Objective: find the biaxial strain in the (0001) plane at which the volume per atom of Al2GaAs3 (P3m1) reaches 23.75 Å³ within 0.02 Å³. Each run is a SevenNet-0 calculation in SevenNet. Runs are available only at the following settings: 0, +0.5, +1 and +1.5 %.

The first run is made at 0 % and gives 23.59 Å³. Because stretching a crystal usually gives it more volume, and the value obtained so far is too low, the search moves to +1 %. This run gives 23.91 Å³.

From a linear estimate the target lies at about +0.50 %. At +0.5 %, the nearest available setting, the value is 23.75 Å³. This meets the target within the tolerance, which concludes the search.